Volume per atom of FeCo2NiB4 (Pm) as a function of biaxial strain in the (010) plane

The task: find the biaxial strain in the (010) plane at which the volume per atom of FeCo2NiB4 (Pm) comes to 7.36 Å³, within 0.01 Å³. The runs use LDA in VASP. We may pick from -2, -1, 0, +1 and +2 %. No other setting can be run.

First try: 0 %. This gives 7.44 Å³. Here the result is too high. It is known that stretching a crystal usually gives it more volume. Following this, we try -1 %. It yields 7.37 Å³. Close enough. The target of 7.36 Å³ is reached, and the search ends after two runs.